This search finds the biaxial strain in the (001) plane that brings the volume per atom of NiGe (Pnma) to 13.61 Å³, with a tolerance of 0.02 Å³. All runs were done with MACE-MPA-0 in MACE 0.3.16. For this question, the choice is limited to -3.6, -2.4, -1.2 and 0 %, since those are the only settings at which runs are possible.

Run 1 is at 0 % and yields 13.72 Å³. At this point the result is too high. It is known that stretching a crystal usually gives it more volume. Following that, the next run uses −2.4 %, and the value there is 13.48 Å³. From a linear estimate through the last two points, the target should be reached at roughly −1.1 %. Running at the nearest setting, −1.2 %, gives 13.60 Å³. That result is close enough to the target, and the search ends.